### The uniaxial stress of BeTe (zinc blende) as a function of strain along [110] under uniaxial stress

Calculations with GFN1-xTB, done in tblite, are used to find the strain along [110] under uniaxial stress at which the uniaxial stress of BeTe (zinc blende) comes to -3.986 GPa, within a tolerance of 0.400 GPa. For reference, the available settings are -2.4, -1.2, +1.2 and +2.4 %, and no others.

At +1.2 %, the first calculation yields 1.776 GPa. The current value is too high. From physics, more stretching needs more tensile stress, so the search steps to -2.4 %. This gives -3.766 GPa. That is close enough to the target of -3.986 GPa, and the search stops here.